# Exercise: finding a wanted net spin moment per atom among films that contain selenium

We are given 12 films that contain selenium. We look for one whose net spin moment per atom equals 0.520 μB to within 0.050 μB. Each candidate is calculated separately with PBEsol in GPAW.

Earlier calculations provide one number per candidate, the mean nearest-neighbour distance. The table shows them.

| candidate | crystal structure | film | mean nearest-neighbour distance (Å) |
|---|---|---|---|
| VSe(11-20) | NiAs type | 5.5 Å | 2.3663 |
| Ti3Nb3Se2O10(100) | – | 10 Å, Se at the surface | 2.0212 |
| V5Se2O8(100) | – | 11 Å, Se at the surface | 1.9178 |
| FeSe(10-10) | – | 10 Å, Se at the surface | 2.4439 |
| Fe2TeSe(100) | Pmmn | 3.9 Å | 2.3901 |
| ScMn2Se3(001) | – | 8 Å, Mn at the surface | 2.6097 |
| MnSe(001) | rock salt | 13.1 Å | 2.5830 |
| TiCrSe2(11-20) | P-3m1 | 7.1 Å | 2.4828 |
| CrCuSe2(11-20) | R3m | 7.4 Å | 2.3678 |
| FeCo2Se4(001) | C2/m | 5.3 Å | 2.2414 |
| MnCdSeS(11-20) | R3m | 5.7 Å | 2.5061 |
| Cr3Se4(001) | C2/m | 11.2 Å | 2.4354 |

For films that contain selenium, earlier results link the mean nearest-neighbour distance to the net spin moment per atom. A larger mean nearest-neighbour distance mostly comes with a larger net spin moment per atom. The search follows this trend. Step 1: calculate CrCuSe2(11-20). The result is 0.750 μB. Too high. Next comes FeCo2Se4(001), with a smaller mean nearest-neighbour distance of 2.2414 Å. It yields 0.559 μB. The tolerance is met. We have found the crystal after two runs.